### Finding the biaxial strain in the (111) plane that gives GaAl3As4 (P-43m) a wanted volume per atom

Question: what biaxial strain in the (111) plane gives GaAl3As4 (P-43m) a volume per atom of 21.99 Å³, within 0.03 Å³? Runs at several settings with GFN1-xTB in tblite answer it. Possible runs are restricted to the settings -2.25, -1.5, -0.75 and 0 %.

Starting at 0 %, the value comes out as 22.23 Å³. So far the result is too high. From physics we know that stretching a crystal usually gives it more volume. Following that, the next run is at −1.5 %, which gives 21.78 Å³. A linear estimate through the two latest runs points to about −0.80 %. Taking the nearest setting, −0.75 %, we obtain 22.00 Å³. The run at −0.75 % gives 22.00 Å³, close enough to 21.99 Å³. The search is finished after three runs.